**Finding a target bulk modulus within crystals that contain zirconium**

Among 14 crystals that contain zirconium, I search for a bulk modulus of 46 GPa within 3 GPa, using MACE-MPA-0+D3(BJ) in MACE for one candidate after another. The volume per atom of each candidate is known from earlier calculations and is listed below.

<table>
<tr><th>candidate</th><th>volume per atom (Å³)</th></tr>
<tr><td>ZrZnO3 (C2/m)</td><td>13.629</td></tr>
<tr><td>ZrHfGe2O8 (I-4)</td><td>10.546</td></tr>
<tr><td>Zr3GeO8 (C2/m)</td><td>12.178</td></tr>
<tr><td>SrZrAl2O6 (P4/mmm)</td><td>10.090</td></tr>
<tr><td>Ba4Zr3HfO12 (Im-3m)</td><td>15.036</td></tr>
<tr><td>BaCaZr2O6 (Fm-3m)</td><td>14.681</td></tr>
<tr><td>ZrTi5N4O6 (Cm)</td><td>11.996</td></tr>
<tr><td>Zr5HfN6O3 (Cm)</td><td>12.150</td></tr>
<tr><td>Zr2HfSiO8 (I-4)</td><td>10.846</td></tr>
<tr><td>ZrPtSn (half-Heusler)</td><td>21.305</td></tr>
<tr><td>ZrHf4S10 (C2/m)</td><td>21.663</td></tr>
<tr><td>KScZr2O6 (Amm2)</td><td>14.470</td></tr>
<tr><td>Sr2ZrTiO6 (Amm2)</td><td>13.283</td></tr>
<tr><td>Ba3Zr2SnO9 (P4/mmm)</td><td>14.929</td></tr>
</table>

My choice was guided by earlier results for crystals that contain zirconium. In these, a larger volume per atom mostly comes with a lower bulk modulus.

The first candidate is KScZr2O6, with a bulk modulus of 129 GPa. Too high, so next comes ZrPtSn with a larger volume per atom of 21.305 Å³, giving 149 GPa. The result for ZrPtSn moved away from the target, against the rule of thumb, so the volume per atom is not all that counts. I continue the search. Since the value is above the target, I choose ZrHf4S10, whose volume per atom is larger at 21.663 Å³. Its result is 46 GPa. So this crystal is the one I was looking for, found after three runs.